We look among 10 crystals of space group P2 for an effective hole mass of 1.5 mₑ, within 0.1 mₑ. The effective hole mass is computed for a single candidate at a time, using r2SCAN in VASP 6.6.1. The band gap of every candidate is already known from earlier calculations. Here they are.

| candidate | band gap (eV) |
|---|---|
| ZnCd5SeS5 | 1.5 |
| LaLuTaNbO8 | 4.0 |
| HfTi3O8 | 3.2 |
| YTaNbInO8 | 3.9 |
| LuScNb2O8 | 4.0 |
| In8As5P3 | 0.4 |
| LaYNb2O8 | 3.8 |
| Ca2AgAu3Si2S8 | 1.3 |
| Al8As5P3 | 1.7 |
| Ga8As5P3 | 1.4 |

Among crystals of space group P2, a larger band gap mostly goes with a larger effective hole mass, according to earlier results. The search uses this to pick the next candidate.

1. In8As5P3 comes first. It gives 0.1 mₑ.
2. The result is below the target. We turn to a crystal with a larger band gap: Al8As5P3, at 1.7 eV. Its result is 0.3 mₑ.
3. To bring the value up, we need a larger band gap. LaYNb2O8 has 3.8 eV and gives 2.0 mₑ.
4. A straight line through the last two results puts the target at a band gap of about 3.2 eV. Of the crystals left, HfTi3O8 comes closest, at 3.2 eV. It gives 1.5 mₑ.

That is close enough to 1.5 mₑ. The search among the crystals ends here.